**Tuning the volume per atom of CdTe (zinc blende) by changing the biaxial strain in the (001) plane**

The task: find the biaxial strain in the (001) plane at which CdTe (zinc blende) has a volume per atom of 34.388 Å³, give or take 0.050 Å³. Calculations with PBEsol, run in GPAW, will answer it. Before you choose, check which settings are available. The calculations exist only for -1.5, 0, +1.5 and +3 %.

Starting at 0 %, the result is 33.852 Å³. So far the value is too low. Since stretching a crystal usually gives it more volume, the next setting should lie on the side this points to, so we try +1.5 %. It gives 34.161 Å³.

A straight line through the last two runs reaches the target at about +2.6 %. The nearest available setting is +3 %, which gives 34.421 Å³. We are now within the tolerance, which ends the search after three runs.

The table below lists every run described above, in the order in which it was made.

| strain (%) | volume per atom (Å³) |
|---|---|
| 0 | 33.852 |
| 1.5 | 34.161 |
| 3 | 34.421 |